### Adjusting pressure to reach a target volume per atom in MgGeO3 (R-3)

This section reports on a search for the pressure at which MgGeO3 (R-3) attains a volume per atom of 9.639 Å³, with a tolerance of 0.010 Å³. All runs use rigid-ion Morse in LAMMPS. Runs are possible at 0, 1.5, 3 and 6 GPa and at no other settings.

The initial run was made at 3 GPa and produced 9.773 Å³. It is established that pressure lowers the volume per atom. Given that the value so far is too high, the next setting to examine is 6 GPa, and its result is 9.633 Å³. The result is within the tolerance, so no further runs are required.